The goal was to find, among 11 films with (10-10) faces, a crystal with an ionisation energy of 4.3 eV, give or take 0.1 eV. Candidates were calculated one by one with PBEsol in VASP.

For each candidate, the band gap was known from previous calculations. These values are collected in the following table.

\begin{tabular}{lrrr}
\hline
candidate & crystal structure & film & band gap (eV) \\
\hline
Ga3Sb2As(10-10) & – & 11 Å, As at the surface & 0.546 \\
GaAs(10-10) & wurtzite & 3.5 Å & 1.685 \\
AgCl(10-10) & wurtzite & 7.3 Å & 1.404 \\
NaSrAs(10-10) & P-62m & 13.5 Å & 0.475 \\
BaNaBi(10-10) & P-62m & 22.3 Å & 0.297 \\
TiSiC2(10-10) & P6\_3mc & 8.4 Å & 0.628 \\
Ce2ZrO6(10-10) & P-3m1 & 13.0 Å & 1.810 \\
SiC(10-10) & P6\_3mc & 8.0 Å, H-capped & 2.628 \\
NaLaTe2(10-10) & R-3m & 6.6 Å & 1.250 \\
MgTe(10-10) & wurtzite & 15.8 Å & 2.401 \\
Al5GaN6(10-10) & – & 9 Å, Al at the surface & 2.820 \\
\hline
\end{tabular}

For films with (10-10) faces, earlier results suggested that a larger band gap usually meant a higher ionisation energy, so the search followed that lead.

First came GaAs(10-10), and its ionisation energy turned out to be 5.3 eV. Since the value was above the target, NaLaTe2(10-10) was tried next, with a smaller band gap of 1.250 eV. The result was 4.3 eV. That was close enough to 4.3 eV, so this crystal was the one the search had been looking for. It took two runs.